### Finding the biaxial strain in the (100) plane that gives ZrSi3O8 (Fmm2) its wanted band gap

For ZrSi3O8 (Fmm2), we search for the biaxial strain in the (100) plane that yields a band gap of 5.06 eV within 0.03 eV, running PBEsol calculations in VASP. Only the settings -1.5, 0, +1.5 and +3 % enter the calculations, so the answer must come from among them.

The first run, at +3 %, gives 4.51 eV. With the first run at the edge of the range and its value too low, every remaining candidate lies on one side. The search turns to 0 % and obtains 4.93 eV.

The linear estimate from the last two runs points to about -0.9 %. We run the nearest available setting, -1.5 %, and obtain 5.05 eV. This meets the target of 5.06 eV within the tolerance, so no further runs are needed.